Among 12 crystals that contain selenium, we look for a band gap of 1.80 eV, within 0.06 eV. Calculations with PBE0@PBE in GPAW handle one candidate at a time. The geometries used here were relaxed in advance with PBE+D3(BJ). We already know the mean atomic mass of all candidates. Here it is:

| candidate | structure | mean atomic mass (u) |
|---|---|---|
| Sn2Se3S | Cm | 84.40 |
| Bi2Se2S | P2/m | 121.59 |
| Al2SeS | P-3m1 | 41.25 |
| Ga2TeSe | P6_3mc | 86.50 |
| Y2Se3 | R-3m | 82.95 |
| ZrHfSeS3 | Pm | 74.14 |
| Bi2TeSe2 | R-3m | 140.70 |
| WSeS | P6_3mc | 98.29 |
| Ga3InTeSe3 | P3m1 | 86.06 |
| Sn5Se3S7 | P3m1 | 70.33 |
| AlGa3Se4 | P3m1 | 69.00 |
| BiSeCl | Pnma | 107.80 |

Among crystals that contain selenium, a higher mean atomic mass usually goes with a smaller band gap. The search uses this as a guide.

1. The first calculation is for Ga2TeSe. It yields 1.50 eV.
2. That is too low, so the next candidate should have a lower mean atomic mass. The choice is Sn5Se3S7, whose mean atomic mass is 70.33 u. It gives 1.76 eV.

This crystal matches 1.80 eV closely enough. The search is over.